Which biaxial strain in the (001) plane gives Ag2Se (I4/mmm) the in-plane stress we want?

For Ag2Se (I4/mmm), which biaxial strain in the (001) plane gives an in-plane stress of -0.038 GPa, within 0.010 GPa? I find out by running PBE calculations in VASP 6.6.1. I can only run the calculations at -1, -0.5, +0.5 and +1 %, so the answer must be picked from these settings.

The first calculation is at -1 %. It gives -0.086 GPa.

The current result is too low. I use the fact that more stretching needs more tensile stress to choose the side, and run -0.5 %. The result is -0.031 GPa.

This is close enough. The answer is -0.5 %, with -0.031 GPa.

Exactly -0.038 GPa would lie at about -0.564 %, interpolating between the runs.